The task was to determine at which pressure Be2PtRu (P4/mmm) has a volume per atom of 11.02 Å³ to within 0.02 Å³. I answered it with CHGNet 0.3.0 runs in the chgnet package. The available settings are limited to 0, 2, 4, 6 and 8 GPa, and I have no runs at any other value.

I started at 0 GPa and obtained 11.12 Å³. So far the result is too high. It is known that pressure lowers the volume per atom. On that basis I continued with 4 GPa, which gave 10.95 Å³. The linear estimate from the two latest runs is 2.4 GPa. Taking the nearest setting, 2 GPa, I obtained 11.02 Å³. The result lies within the tolerance of the target, so no further runs are needed.